## Finding the strain along [110] under uniaxial stress at which KFe2As2 (I4/mmm) has a given volume per atom

Find the strain along [110] under uniaxial stress for which the volume per atom of KFe2As2 (I4/mmm) equals 19.70 Å³, within 0.02 Å³. The calculations use PBE and run in Quantum ESPRESSO. Only the following settings can be computed: -4.5, -3, -1.5 and 0 %.

First, a run at -3 %. This gives 19.63 Å³. The value so far is too low. We know that stretching a crystal usually gives it more volume. So the next setting is 0 %, on the side this points to. It gives 19.84 Å³. Draw a straight line through the last two results. It meets the target near -2.0 %. We run at -1.5 %, the closest setting. The result is 19.70 Å³. That is within the tolerance, and no further run is needed.